# Locating a prescribed maximum gap near the Fermi level within a set of manganese-doped crystals that contain oxygen

The question is which of 9 manganese-doped crystals that contain oxygen has a maximum gap near the Fermi level of 1.754 eV, to within 0.050 eV. Candidates are calculated one after the other with PBEsol in the unnamed code.

Earlier calculations give the change in volume per atom of each candidate. The values are listed below.

| candidate | crystal structure | defect | change in volume (%) |
|---|---|---|---|
| MgZnO2 | Cm | Mn-doped, cell of 24 atoms | 0.77 |
| MgGeO3 | R-3 | Mn-doped, cell of 40 atoms | 0.82 |
| SnO2 | Pa-3 | Mn-doped, cell of 48 atoms | -1.59 |
| Cu2O | Pn-3m | Mn-doped, cell of 24 atoms | 0.86 |
| SrTiO3 | I4/mcm | Mn-doped, cell of 40 atoms | -1.12 |
| ZrO2 | P2_1/c | Mn-doped, cell of 24 atoms | -2.04 |
| LaYCuAuO4 | P-6m2 | Mn-doped, cell of 48 atoms | 0.26 |
| MgZn3O4 | Cm | Mn-doped, −2.4% biaxial strain in the (11-20) plane, cell of 32 atoms | 0.49 |
| ZnO | zinc blende | Mn-doped, cell of 54 atoms | 0.32 |

For manganese-doped crystals that contain oxygen, the maximum gap near the Fermi level has mostly decreased as the change in volume per atom increased in earlier results. The choice of the next candidate follows this pattern.

First, Mn-doped MgZn3O4 is examined. Its maximum gap near the Fermi level is 0.342 eV. The target lies above this value. The next crystal should have a smaller change in volume per atom, and Mn-doped SnO2, at -1.59 %, is chosen. Its result is 0.937 eV. Too low a value calls for a smaller change in volume per atom. The candidate Mn-doped ZrO2, with -2.04 %, is calculated next and gives 1.759 eV. This crystal meets the target of 1.754 eV within the tolerance. Three runs were needed in total.